At which biaxial strain in the (100) plane does the mean nearest-neighbour distance of TiSi2O6 (C222) reach 1.6408 Å, within 0.0008 Å? We answer this with a series of PET-MAD-S 1.6+D3(BJ) calculations in UPET 0.3.1. Only the settings -2.4, -1.2, 0, +1.2 and +2.4 % were available for the calculations, and any answer must be drawn from them.

We begin at 0 %, which yields 1.6328 Å. The value so far was too low. Because stretching a crystal usually moves its atoms apart, the next run used +2.4 %, which gave 1.6413 Å. This lies within the tolerance, so the search ends here. Interpolated between the calculated settings, the point giving exactly 1.6408 Å lies at about +2.26 %.